Using G0W0+BSE in VASP, we look for a crystal with a refractive index at 589 nm with excitons of 2.12, within 0.04, among 8 crystals of three elements. The candidates are calculated one by one. The structures used here come from an earlier relaxation with r2SCAN. For every candidate, the mean atomic mass is known in advance. Here are the values:

```
candidate,structure,mean atomic mass (u)
Be3CdSe4,P-43m,56.92
CaCdO2,P4/nmm,46.12
Li2HfF6,P-31m,34.04
HfSiO4,F-43m,45.10
Be5CdTe6,P31m,76.92
TiGe3O8,P-4m2,32.81
TiGeO4,F-43m,30.75
Ca2SeS,P-4m2,47.80
```

Earlier results for crystals of three elements show that those with a higher mean atomic mass mostly have a higher refractive index at 589 nm with excitons. We use this to guide the choice.

The first candidate is Be3CdSe4, and its refractive index at 589 nm with excitons comes out as 2.60. Too high. Next is HfSiO4, whose mean atomic mass is lower, at 45.10 u. Its result is 1.58. A straight line through the last two results puts the target at a mean atomic mass of about 51.36 u. Of the remaining candidates, Ca2SeS (47.80 u) comes nearest, and it gives 2.12. This lies within the tolerance of the target, so we have found our crystal.